Setting the formation energy of ZrTi3O8 (Cm) by share of O replaced by S

For ZrTi3O8 (Cm), we look for the share of O replaced by S that brings the formation energy to -1.2379 eV/atom, to within 0.0800 eV/atom, using PBEsol calculations in VASP 6.6.1. For this, the options are 0, 12.5, 50, 87.5 and 100 %, with nothing outside that list.

First up is 0 %, giving -3.2299 eV/atom. Run one used an extreme setting, and its value was too low. That leaves settings on one side only, and 12.5 % comes next, giving -2.8766 eV/atom. The last two runs, joined by a straight line, suggest about 70 %. At 87.5 %, the nearest setting on offer, the result is -1.4589 eV/atom. Using a straight line through the two latest runs, the estimate is about 99 %. The nearest setting available is 100 %. Result: -1.2483 eV/atom. This result is within tolerance, and the search is done.